Among 11 crystals of space group I-4m2 that contain sulfur, we look for one whose band gap is 1.101 eV, allowing 0.100 eV. Each candidate's band gap is calculated in turn using HSE06 in VASP 6.6.1. All structures had been relaxed with PBEsol before the properties were calculated with a different method. The mean atomic mass is already known for every candidate and is listed below:

| candidate | mean atomic mass (u) |
|---|---|
| Zn4CdS5 | 53.4 |
| Hg5TeS4 | 125.9 |
| MgHg2SeS2 | 94.8 |
| Zn5Se4S | 67.5 |
| MgZn2SeS2 | 49.7 |
| Zn5SeS4 | 53.4 |
| Cd5SeS4 | 76.9 |
| Hg5SeS4 | 121.0 |
| MgCu2SeS2 | 49.1 |
| Zn2Cd3TeS4 | 72.4 |
| Hg7Se2S5 | 123.0 |

To decide which candidate to try, we rely on earlier results for crystals of space group I-4m2 that contain sulfur, in which those with a higher mean atomic mass mostly have a smaller band gap.

Zn5SeS4 is calculated first, and its band gap is 3.162 eV. The value is too high. A higher mean atomic mass should help, so we take MgHg2SeS2, whose mean atomic mass is 94.8 u, and obtain 1.169 eV. We have therefore found the crystal in question and can stop here.